# Screening crystals that contain selenium for a target band gap

The search covers 12 crystals that contain selenium and stops at one whose band gap is 3.245 eV, within 0.070 eV. Calculations use PBE0 in VASP, one candidate per run. These calculations start from structures relaxed with another method, PBE.

The known mean atomic mass of the candidates is as follows.

| candidate | mean atomic mass (u) |
|---|---|
| Zn2SeS (P-4m2) | 60.4 |
| Cd2SeS (P3m1) | 84.0 |
| MgHg3Se2S2 (P3m1) | 106.0 |
| AlBiSe3 (R3c) | 94.6 |
| ZnCr2Se4 (spinel) | 69.3 |
| TaCu3Se4 (P-43m) | 85.9 |
| Cd2TeSe (P3m1) | 107.8 |
| MnCdSe2 (R3m) | 81.3 |
| Pb6Se5S (Cm) | 139.2 |
| Mg6Se5S (Cm) | 47.7 |
| MnSe (wurtzite) | 67.0 |
| Pb4SeS3 (R-3m) | 125.5 |

The choice of candidate follows a trend from earlier results for crystals that contain selenium: where the mean atomic mass is higher, the band gap is mostly smaller.

1. The first candidate is AlBiSe3, with a band gap of 2.181 eV.
2. Since the value is below the target, a crystal with a lower mean atomic mass is chosen next. This is Zn2SeS, at 60.4 u, and it gives 3.305 eV.

Zn2SeS meets the target of 3.245 eV with 3.305 eV, after two runs.